Screening crystals that contain indium for a desired density

Calculations with PET-OMat-S in UPET 0.3.1 are made for one candidate after another, to find which of 11 crystals that contain indium has a density of 4.97 g/cm³ within 0.10 g/cm³.

The mean atomic mass is already known for each candidate and is listed below.

\begin{tabular}{lr}
\hline
candidate & mean atomic mass (u) \\
\hline
In2SbAs (F-43m) & 106.58 \\
Mg3Sc2Al3InO12 (Cm) & 26.22 \\
Al3In2BN6 (P1) & 33.79 \\
Zr3HfIn6Au6 (I-42m) & 145.18 \\
Ga5InSb3As3 (Cm) & 87.79 \\
AlGa2In3P6 (P31m) & 58.06 \\
BaZrInSi2 (Cmmm) & 79.91 \\
In5BiSb4 (Imm2) & 127.01 \\
Sr3Hf3In2C2 (P-4m2) & 105.20 \\
Ga2In2As3P (R3m) & 78.10 \\
In2CdSiAs4 (I-42m) & 83.73 \\
\hline
\end{tabular}

The choice is guided by earlier results for crystals that contain indium: in these, a higher mean atomic mass mostly accompanies a higher density.

The first candidate is In5BiSb4, whose density comes out as 5.66 g/cm³.

As the value is above the target, In2SbAs is tried next, having a lower mean atomic mass (106.58 u). It yields 5.35 g/cm³.

By a linear estimate from the last two results, the target corresponds to a mean atomic mass of about 81.54 u. The nearest remaining candidate is BaZrInSi2, at 79.91 u. It gives 5.36 g/cm³.

Contrary to expectation, the result for BaZrInSi2 moved away from the target. This shows that the mean atomic mass alone is not decisive. The search proceeds. As the value is above the target, AlGa2In3P6 is tried next, having a lower mean atomic mass (58.06 u). It yields 4.09 g/cm³.

From a straight line through the last two points, a mean atomic mass of about 73.20 u is expected to meet the target. Ga2In2As3P comes closest at 78.10 u and gives 5.00 g/cm³.

This lies within the tolerance of the target, and the crystal is the one looked for. The search ends after five runs.